We want to know at which strain along [100] under uniaxial stress the transverse strain of Si5GeSn2 (Cm) comes to 0.28 %, allowing 0.05 % either way. MACE-MPA-0 calculations in MACE will tell us. The available runs cover -2, -1, +1 and +2 %, and no other settings.

Starting at +2 %, we obtain -0.50 %. The current value is too low. We know that a crystal that is stretched in one direction usually shrinks across it. That points to +1 % as the next setting, and it gives -0.25 %. A linear estimate based on the last two runs points to about -1.1 %. We take the nearest available setting, -1 %, which gives 0.25 %. The result is within the tolerance, and the search is finished after three runs.